The minimum direct gap of crystals that contain zirconium and the search for a wanted value

The task is to find one of 13 crystals that contain zirconium whose minimum direct gap is 7.32 eV, within 0.10 eV. The minimum direct gap is obtained from calculations with G0W0@LDA in ABINIT 10.8.3, made for a single candidate at a time. Before these calculations were made, the structures had been relaxed with a different method, PBEsol. The table below lists the mean atomic mass, already known, for each of the candidates.

\begin{tabular}{lrr}
\hline
candidate & structure & mean atomic mass (u) \\
\hline
CaZrSeO2 & P4/mmm & 48.45 \\
ZrO2 & P4\_2/mnm & 41.07 \\
BaZrSeO2 & P4/mmm & 67.90 \\
ZrHfO4 & P4/mmm & 55.62 \\
KZrPBr2 & P-6m2 & 64.22 \\
ZrSiO4 & F-43m & 30.55 \\
ZrHfSe4 & P-4m2 & 97.60 \\
SrZrO3 & P4mm & 45.37 \\
ZrSnO4 & Cmmm & 45.66 \\
ZrGeO4 & P-4m2 & 37.98 \\
BaZrS3 & P3m1 & 64.95 \\
BaZrO3 & cubic perovskite & 55.31 \\
ZrO2 & fluorite & 41.07 \\
\hline
\end{tabular}

Earlier results for crystals that contain zirconium show that those with a higher mean atomic mass mostly have a smaller minimum direct gap. This guides the choice among the candidates. The first candidate is KZrPBr2, whose minimum direct gap comes out as 1.95 eV. Since the result falls short of the target, we turn to a lower mean atomic mass and take ZrGeO4, with 37.98 u, which gives 2.26 eV. As the last result is too low, we move to ZrSiO4, whose mean atomic mass is lower at 30.55 u, and obtain 7.28 eV. This meets the target 7.32 eV within the tolerance, and the search among the crystals concludes after three runs.